# Band gap of SnPb2I6 (P3m1) as a function of biaxial strain in the (0001) plane

At what biaxial strain in the (0001) plane is the band gap of SnPb2I6 (P3m1) equal to 1.817 eV, within 0.006 eV? LDA calculations in Quantum ESPRESSO give the answer. Before these calculations, each structure was relaxed with rev-vdW-DF2. The available settings are 0, +1.5, +3 and +4.5 %, and no others can be run.

At 0 % the result is 1.829 eV. Starting at the extreme setting left a value that is too high. Every remaining setting lies on one side. The next run uses +3 % and gives 1.762 eV.

Since the target falls between 0 % and +3 %, a run at +1.5 % follows. It gives 1.815 eV. Close enough to the target. Search finished after three runs. Interpolation puts the exact value of 1.817 eV at about +1.29 %.